Goal of this workflow: a mean nearest-neighbour distance of 2.4224 Å (within 0.0003 Å) for AlCo (CsCl type), reached by adjusting the thickness of a film with (110) faces. Each run is an MEAM calculation in LAMMPS 22 Jul 2025. The settings available for a run are 6, 8, 10 and 12 Å, and nothing in between.

To begin, we calculate at 8 Å. The result is 2.4060 Å. That is too low, and one run does not tell us which way to go, so we try 6 Å next. It gives 2.3973 Å. That moved away from the target. We go the other way, to 12 Å, and get 2.4231 Å. The target lies between the results at 8 Å and 12 Å, so we try 10 Å, which sits between them. It gives 2.4223 Å. Since the value is within the tolerance, the workflow stops at this point.